Screening crystals that contain selenium for a target mean nearest-neighbour distance

Among 13 crystals that contain selenium, we look for one whose mean nearest-neighbour distance equals 2.4430 Å, within 0.0200 Å, calculating one candidate after another with PET-OMat-S+D3(BJ) in UPET 0.3.1.

For all candidates, the mean atomic mass is available beforehand, as listed below.

<table>
<tr><th>candidate</th><th>mean atomic mass (u)</th></tr>
<tr><td>Mg2Zn3SnSe3S3 (P31m)</td><td>58.0</td></tr>
<tr><td>Ga8Te2Se3S3 (Cm)</td><td>71.6</td></tr>
<tr><td>Cd3Te2Se (Imm2)</td><td>111.9</td></tr>
<tr><td>W2Se3S (P2/m)</td><td>106.1</td></tr>
<tr><td>Hf2Sn3Se5S5 (P3m1)</td><td>84.6</td></tr>
<tr><td>ScSb3Te4Se2 (Pm)</td><td>107.9</td></tr>
<tr><td>Ga2Cu2Se3S (C2)</td><td>66.9</td></tr>
<tr><td>BiSb3Te3Se3 (Cm)</td><td>119.4</td></tr>
<tr><td>AgBiP2Se6 (R-3)</td><td>85.3</td></tr>
<tr><td>Zn3CdSe4 (P-4m2)</td><td>78.1</td></tr>
<tr><td>Zn2SeS (P6_3mc)</td><td>60.4</td></tr>
<tr><td>Sr4Se3S (Pm-3m)</td><td>77.4</td></tr>
<tr><td>Ti2Sn2SeS7 (P3m1)</td><td>53.0</td></tr>
</table>

The choice follows a trend in earlier results for crystals that contain selenium: where the mean atomic mass is higher, the mean nearest-neighbour distance is mostly larger as well.

The first candidate is Hf2Sn3Se5S5, with a mean nearest-neighbour distance of 2.6237 Å.

This is too high, so the next candidate has a lower mean atomic mass: Ga2Cu2Se3S, at 66.9 u. It gives 2.3255 Å.

A straight line through the last two results puts the target at a mean atomic mass of about 73.9 u. Of the remaining candidates, Ga8Te2Se3S3 comes nearest (71.6 u) and gives 2.4471 Å.

This crystal matches the target of 2.4430 Å, so no further candidate is needed.